The task is to locate the biaxial strain in the (0001) plane for which the density of Sb (R-3m) equals 6.180 g/cm³, with a tolerance of 0.009 g/cm³. All runs use MACE-MPA-0 in MACE. Calculations are available only at -1, 0, +1 and +2 %, so the question can be answered only for these settings.

A first calculation is made at 0 % and gives 6.246 g/cm³. Given that stretching a crystal usually lowers its density, and that the present value is too high, the setting +2 % follows. Its result is 6.154 g/cm³. The last two runs, joined by a straight line, point to roughly +1.4 %. Since +1 % is the nearest setting available, it is calculated next and gives 6.200 g/cm³. The target 6.180 g/cm³ falls between the results for +1 % and +2 %, which are adjacent settings. Both miss the tolerance. Closest: +1 %, at 6.200 g/cm³. A straight line between the two results crosses the target near +1.4 %.